## Pressure needed for a given mean nearest-neighbour distance of Al2Cu2Ag2Au3 (P3m1)

For Al2Cu2Ag2Au3 (P3m1), the pressure is adjusted until the mean nearest-neighbour distance comes to 2.628 Å, within 0.002 Å. The mean nearest-neighbour distance is calculated with PET-OMat-S in UPET. Runs are available only at 0, 1.5, 3, 4.5 and 6 GPa.

Run one is at 0 GPa and gives 2.655 Å. So far the result is too high. Because pressure usually brings the atoms closer together, the search moved to 1.5 GPa. That run gave 2.645 Å.

From a straight line through the last two runs, the target lies at about 4.1 GPa. At 4.5 GPa, the nearest setting, the result is 2.627 Å. No further runs are needed. The tolerance is met.